**Screening crystals of two elements for a given band gap**

We search 9 crystals of two elements for a band gap of 2.19 eV, within 0.20 eV, calculating one candidate at a time with PBE+D3(BJ) in Quantum ESPRESSO. All structures were taken after a relaxation with PBEsol. Each candidate's mean atomic mass is already available, as listed here.

| candidate | structure | mean atomic mass (u) |
|---|---|---|
| SnC | rock salt | 65.36 |
| SbSe2 | C2/c | 93.23 |
| CaF2 | fluorite | 26.02 |
| SiO2 | Pbcn | 20.03 |
| SbO2 | C2/c | 51.25 |
| SiS2 | P3_221 | 30.74 |
| Sn3C5 | P-43m | 52.02 |
| AgAu2 | Cmmm | 167.27 |
| InN | wurtzite | 64.41 |

Previous work on crystals of two elements shows that their mean atomic masses and band gaps mostly move in opposite directions, which guides the selection. We begin with SnC. Its band gap comes out as 0.00 eV. To raise the result, we choose SiS2, whose mean atomic mass of 30.74 u is lower. The calculation gives 2.29 eV. Its value matches the target of 2.19 eV within the tolerance, so this is the crystal the search looked for.